To find the biaxial strain in the (001) plane at which the density of Li2CuSb (F-43m) comes to 5.315 g/cm³ within 0.007 g/cm³, we ran PBEsol calculations in VASP. Only the settings -1, 0, +1 and +2 % were available for the runs.

The first run, at +1 %, gave 5.362 g/cm³. Because stretching a crystal usually lowers its density and the last result was too high, the next setting followed directly: +2 %. Its run gave 5.314 g/cm³. It lay within the tolerance, and the search stopped there. An interpolation between the runs gave about +1.98 % as the setting for exactly 5.315 g/cm³.